The question here was which of the 12 crystals of space group Pm that contain selenium reaches a formation energy of -0.572 eV/atom to within 0.030 eV/atom. I used PBE in Quantum ESPRESSO and calculated the candidates one after the other.

Earlier calculations give the volume per atom for every candidate. I list them below.

\begin{tabular}{lr}
\hline
candidate & volume per atom (Å³) \\
\hline
Sc2GaSbTe5Se & 31.43 \\
BeCd2HgSe4 & 26.37 \\
ZrHfTi2Se8 & 22.32 \\
ScGaSb2Te5Se & 34.30 \\
Cd5HgTe2SeS3 & 30.02 \\
CdHg5Se6 & 30.60 \\
Ga4TeSeS2 & 27.05 \\
Sc3GaTe5Se & 30.51 \\
GaSb3Te5Se & 32.16 \\
Cd3PbTe2Se2 & 35.28 \\
Cd5HgTeSe2S3 & 29.03 \\
Cd2Hg6Te6SeS & 34.67 \\
\hline
\end{tabular}

I chose the next candidate based on earlier results for crystals of space group Pm that contain selenium, where a larger volume per atom usually comes with a higher formation energy. The first candidate I calculated was GaSb3Te5Se, and its formation energy came out as -0.164 eV/atom. To bring the result down, I went to Ga4TeSeS2, which has a smaller volume per atom (27.05 Å³). Its result was -0.466 eV/atom. I drew a straight line through my last two results, which reaches the target at a volume per atom of roughly 25.26 Å³. I therefore chose BeCd2HgSe4, whose volume per atom is 26.37 Å³, and got -0.508 eV/atom. This was too high, so I chose a crystal with a smaller volume per atom next: ZrHfTi2Se8, whose volume per atom is 22.32 Å³. It gave -1.109 eV/atom. In the end, the search gave no crystal in the range I needed. My results and the search rule placed the wanted volume per atom between 22.32 Å³ and 26.37 Å³, and none of the candidates still open to me has a value there. The nearest result I obtained belongs to BeCd2HgSe4, with -0.508 eV/atom.